# La3Si2 (P4/mbm): choice of pressure for a target change in volume per atom

For La3Si2 (P4/mbm), the pressure is varied until the change in volume per atom comes within 0.2 % of -5.3 %. All runs use LDA in VASP. The settings that can be computed are 1, 2, 3 and 4 GPa.

First run: -4.1 % at 3 GPa. The value is above the target. A second run at 1 GPa is needed to find the direction. It gives -1.5 %.

A straight line through the last two runs reaches the target at about 3.9 GPa. The nearest available setting is 4 GPa. It gives -5.3 %. This is within the tolerance of the target. The search ends.